## Screening crystals that contain magnesium for a chosen minimum direct gap

In this exercise, the minimum direct gap of 8 crystals that contain magnesium is calculated candidate by candidate with AM05 in Quantum ESPRESSO, until one is found at 2.4 eV within 0.1 eV. Earlier work has established the volume per atom of all candidates. The values are as follows.

```
candidate           volume per atom (Å³)
MgZn2BeTe4 (P3m1)                  27.99
Y2MgO4 (I4/mmm)                    11.86
MgZn2O3 (I-4m2)                    11.89
MgO (rock salt)                     9.43
MgTe (rock salt)                   25.91
MgTe (zinc blende)                 33.83
MgS (rock salt)                    17.54
MgSe (rock salt)                   20.33
```

The choice is guided by a tendency seen in earlier results for crystals that contain magnesium: a larger volume per atom mostly goes with a smaller minimum direct gap.

The first calculation, for MgZn2BeTe4, yields a minimum direct gap of 1.7 eV.

As the result is too low, we proceed to MgSe, whose volume per atom of 20.33 Å³ is smaller. The calculation gives 2.5 eV.

The result matches the target of 2.4 eV within the tolerance, so this is the crystal we were looking for.